Which of 8 crystals of space group P-42_1m has a Young's modulus of 72 GPa, within 7 GPa? We compute the Young's modulus one candidate at a time with SevenNet-l3i5 in SevenNet 0.13.0.

The formation energy of each candidate is known from earlier calculations and listed below.

| candidate | formation energy (eV/atom) |
|---|---|
| ZrGeO4 | -2.3672 |
| GeSnO4 | -1.5889 |
| MgZnF4 | -2.9642 |
| HfSnO4 | -2.5646 |
| AlGaTeO6 | -1.8003 |
| ZrHfN | -1.2635 |
| SnSiO4 | -2.0111 |
| Sr2CdSi2O7 | -2.6867 |

Following earlier results for crystals of space group P-42_1m, in which a higher formation energy mostly came with a higher Young's modulus, the choice is made accordingly.

The first candidate is ZrGeO4, with a Young's modulus of 246 GPa. Too high. Next is Sr2CdSi2O7, with the lower formation energy of -2.6867 eV/atom, giving 75 GPa. The target, 72 GPa, is met within tolerance, so the search ends with this crystal after two runs.